Crystals of four elements screened for a target density

Which of the 10 crystals of four elements reaches a density of 9.8 g/cm³, within 0.2 g/cm³? The candidates are calculated in turn with PBEsol, using CP2K.

The mean atomic mass is already known for each candidate and is listed below.

```
candidate           mean atomic mass (u)
AlGa2P2N (I-4m2)                    40.4
HfTaW2Mo2 (Imm2)                   153.2
ZrSiGeO6 (P2)                       32.0
Al3GaAs3P (Pm)                      50.8
Co2NiPdSi8 (C2/m)                   42.3
Si2SnPbO8 (Pmmm)                    42.5
Cd2Ni3Pd3N2 (P4mm)                  74.8
CoNiRu2Si8 (C2/m)                   45.4
Y3Sc2AlN6 (Cm)                      39.0
Hf2SiSnO8 (Immm)                    52.6
```

Among crystals of four elements, a higher mean atomic mass has mostly been found together with a higher density in earlier results. The search makes use of this. We begin with CoNiRu2Si8, which gives 5.5 g/cm³. The value is below the target, which points to a higher mean atomic mass. Accordingly, Cd2Ni3Pd3N2 (mean atomic mass 74.8 u) is calculated and gives 9.7 g/cm³. Since this is within the tolerance, this crystal is the one that was looked for.